Out of 9 crystals of three elements, which one has a band gap of 1.6 eV (within 0.2 eV)? To find out, we calculated the band gap for the candidates one after the other, using LDA in CP2K. Earlier calculations give us the formation energy of each candidate, listed in the following table.

\begin{tabular}{lr}
\hline
candidate & formation energy (eV/atom) \\
\hline
MnPTe3 (C2/m) & 0.04 \\
ZrSi2O6 (C222) & -3.11 \\
Mg3Te2Se (C2/m) & -0.91 \\
GaIn2As3 (Imm2) & -0.24 \\
Ga3AlAs4 (Cm) & -0.36 \\
Al2BN3 (P3m1) & -1.43 \\
TiMoS4 (Cm) & -1.19 \\
RbCaBr3 (cubic perovskite) & -2.28 \\
Ca2BiCl (P3m1) & -1.53 \\
\hline
\end{tabular}

To pick candidates, we used a trend from earlier results for crystals of three elements. There, a higher formation energy mostly comes with a smaller band gap.

First we calculated Mg3Te2Se: 0.2 eV. This is lower than we want, so we went to Ca2BiCl, whose formation energy of -1.53 eV/atom is lower. We get 0.9 eV. A linear estimate based on the last two results gives a formation energy of about -2.15 eV/atom. Of the remaining crystals, RbCaBr3 is closest at -2.28 eV/atom, and its result is 3.9 eV. In the end the search came up empty. To hit 1.6 eV, we would need a crystal whose formation energy is between -2.28 eV/atom and -1.53 eV/atom, going by the trend in our results and the rule we followed. There is no untried candidate in that range, so we stopped after three runs. The closest value we saw was 0.9 eV, for Ca2BiCl.